Here is a search problem. For MgZn2CdO4 (Amm2), at which strain along [010] under uniaxial stress does the minimum optical phonon frequency come to 38.6 cm⁻¹ within 0.5 cm⁻¹? The runs use PBEsol in VASP. Keep in mind that results can be obtained for -1.6, -0.8, 0, +0.8 and +1.6 % only, so those are the settings we can check.

Run one is at 0 % and yields 41.0 cm⁻¹.
The value is above the target, but a single run does not show the direction. A second run at −1.6 % gives 36.7 cm⁻¹.
From the last two results, a straight line suggests about −0.89 %. So we try −0.8 %, the nearest available setting. The result is 38.3 cm⁻¹.
We are within the tolerance now, and the search stops.